## The band gap of crystals of space group C2 and the search for a match

We look among 12 crystals of space group C2 for a band gap of 0.853 eV, within 0.200 eV. The band gap is computed for a single candidate at a time, using WC in GPAW. Before these calculations, the structures had been relaxed with PBEsol.

The table below gives the mean atomic mass of each candidate, which is known in advance.

| candidate | mean atomic mass (u) |
|---|---|
| SiGeSn2O8 | 38.84 |
| Ge3SnO8 | 38.72 |
| NaCuH2O2 | 20.09 |
| Zn2Cd4Te3S3 | 88.28 |
| SiGe5Sn2Pb2 | 104.31 |
| Si2Ge5Sn2Pb | 86.39 |
| Li2TaNbO6 | 38.37 |
| ZnCd2Te3 | 112.17 |
| B5Sb2AsN2 | 40.05 |
| Si3GeO8 | 23.74 |
| Ti2GeO6 | 29.37 |
| Si3Ge2SnN8 | 32.88 |

A rule of thumb guides the next pick. In earlier results for crystals of space group C2, those with a higher mean atomic mass mostly have a smaller band gap.

For Zn2Cd4Te3S3, the first candidate, the band gap is 0.536 eV.

The result is below the target. We turn to a crystal with a lower mean atomic mass: Si2Ge5Sn2Pb, at 86.39 u. Its result is 0.000 eV.

The result for Si2Ge5Sn2Pb moved away from the target, against the rule of thumb. So the mean atomic mass is not all that counts. The search goes on. To bring the value up, we need a lower mean atomic mass. B5Sb2AsN2 has 40.05 u and gives 0.814 eV.

That matches the target of 0.853 eV. The search ends here, after three runs.